This search looked for the share of Hf replaced by Al that brought the density of Hf5NbC6 (C2/m) to 5.674 g/cm³, with a tolerance of 0.400 g/cm³, using MACE-MPA-0 in MACE. Only the settings 0, 20, 60, 80 and 100 % were available for the runs.

The search began at 60 %, which gave 7.371 g/cm³. Being too high, the first result alone did not indicate which way to move. A second run at 0 % gave 11.836 g/cm³. From the last two runs, a linear estimate placed the target near 83 %. The nearest available setting, 80 %, gave 5.757 g/cm³. This met the tolerance, and no further runs were needed. In total, three runs were made.